Finding a suitable ionisation energy among films that contain lithium

Which of 15 films that contain lithium has an ionisation energy of 4.16 eV, within 0.10 eV? The ionisation energy was calculated for one candidate at a time with HSE06@PBE in GPAW 26.7.0. The geometries were taken from an earlier relaxation performed with r2SCAN. The table below gives, for each candidate, the band gap obtained in earlier calculations.

```
candidate,crystal structure,film,band gap (eV)
LiGaO2(010),Pna2_1,9.6 Å,4.546
Li2GePbS4(100),I-42m,16.2 Å,2.733
Li9Bi2Sb(001),Immm,21.0 Å,1.103
LiHC2O2(010),P-1,14.1 Å,4.487
LiBr(001),rock salt,13.8 Å,5.985
Li2HCl(11-20),R-3m,15.0 Å,4.686
Li2SO4(001),P2_1/c,7.9 Å,7.446
NaLiSiH6(110),F-43m,7.5 Å,2.725
CaLi2SiO4(100),I-42m,5.0 Å,5.204
LiCl(110),rock salt,19.7 Å,6.398
LiInO2(110),I4_1/amd,4.6 Å,2.522
CsLiS(11-20),P6_3/mmc,4.3 Å,2.936
Li4PH(001),I4_1/a,12.1 Å,2.061
LiNbO3(11-20),R3c,5.1 Å,5.511
Li2GeO3(100),Cmc2_1,4.8 Å,5.514
```

The selection is guided by earlier results for films that contain lithium: in these, a larger band gap mostly goes with a higher ionisation energy.

The first candidate is LiGaO2(010), whose ionisation energy comes out as 7.80 eV. The value lies above the target. Li9Bi2Sb(001), whose band gap is smaller at 1.103 eV, is therefore calculated next and gives 4.20 eV. Since the value is within the tolerance, this crystal is identified as the one sought, and no further candidates need to be examined.